In this exercise we look for the pressure at which TaAlCoRu (P4mm) has a volume per atom of 13.383 Å³, within 0.020 Å³. The calculations are done with PBEsol in VASP 6.6.1. In this exercise the calculations can be carried out only at the settings 0, 2, 4 and 6 GPa, so the answer must be chosen from among these values.

Starting at 0 GPa, we find 13.624 Å³. So far the value is too high. Since pressure lowers the volume per atom, the next setting should lie on the side that corrects this, and we therefore try 4 GPa, which gives 13.393 Å³. This falls within the tolerance, and with it the search ends after two runs in all.